The task was to find the biaxial strain in the (10-10) plane that brought the volume per atom of Si9Ge5 (R3m) to 21.0 Å³, within 0.1 Å³. Calculations were done with PBE in the unnamed plane-wave code. Runs were possible only at -3, -1.5, 0, +1.5 and +3 %.

Starting at 0 %, we obtained 21.5 Å³.
Because stretching a crystal usually gives it more volume, and the value so far was too high, we moved to -1.5 %. It gave 21.0 Å³.
This met the target: at -1.5 %, the result was 21.0 Å³, reached in two runs.